Candidates come from a set of 8 crystals of space group P-62m that contain oxygen, and PBEsol calculations in VASP give the net spin moment per atom of each in turn until one reaches 0.32 μB, within 0.01 μB.

Earlier calculations give the volume per atom of each candidate, as listed below.

| candidate | volume per atom (Å³) |
|---|---|
| La3TiO6 | 19.8 |
| VO | 9.5 |
| Y3MnO6 | 16.6 |
| La6TiVO12 | 19.8 |
| Y3CoO6 | 16.5 |
| La3VO6 | 19.7 |
| Y3TiO6 | 16.8 |
| Y3VO6 | 16.6 |

Among crystals of space group P-62m that contain oxygen, a larger volume per atom mostly goes with a smaller net spin moment per atom, according to earlier results. The search uses this to choose among the candidates. First, we calculate Y3TiO6 and obtain 0.08 μB. Since the value is too low, the next choice is VO, with a smaller volume per atom of 9.5 Å³. The calculation returns 0.32 μB. This crystal matches the target of 0.32 μB, so no further candidate is needed.